On the biaxial strain in the (010) plane needed for a given in-plane stress in BN (Fmm2)

At which biaxial strain in the (010) plane does the in-plane stress of BN (Fmm2) reach 5.58 GPa, within 1.00 GPa? Calculations with vdW-DF-cx in SIESTA 5.4.2 answer this. Runs could be performed at -1, -0.5, +0.5 and +1 % and at no other settings.

At −1 %, the first run yields −12.01 GPa.

The value so far was too low. Since more stretching needs more tensile stress, the next run moved to +0.5 %, which gave 5.39 GPa. Since this is within the tolerance of the target value, the search was complete after two runs.